Reaching a target lattice parameter c in Ga3As2P (Imm2) through the share of Ga replaced by Al

The question is at which share of Ga replaced by Al the lattice parameter c of Ga3As2P (Imm2) reaches 5.6542 Å, within 0.0003 Å. I answered it with PET-OMat-S calculations in UPET. Calculations can only be done at 0, 16.7, 66.7, 83.3 and 100 %.

The first run is at 100 % and gives 5.6522 Å. The opening run was at the limit of the settings and gave too low a value. All other settings are therefore on the same side, and 66.7 % came next. It returned 5.6551 Å.

From the last two runs, a linear estimate lands at about 77 %. At 83.3 %, the closest setting available, the result is 5.6543 Å. With 5.6543 Å at 83.3 %, the target of 5.6542 Å is met. The search took three runs.